The aim is the pressure at which KBiO2 (R-3m) has a mean nearest-neighbour distance of 2.4618 Å, within 0.0050 Å. Runs with PBE in GPAW are used to find it. The available settings are limited to 0, 5, 10 and 15 GPa.

At 0 GPa, the first result is 2.5434 Å. So far the value was too high. The next setting, 5 GPa, lies on the side indicated by the fact that pressure usually brings the atoms closer together. Its result was 2.4988 Å. A linear estimate points to roughly 9.1 GPa, so the next run is at the nearest setting, 10 GPa. It gives 2.4646 Å. This meets the target of 2.4618 Å within the tolerance, and the search stops after three runs.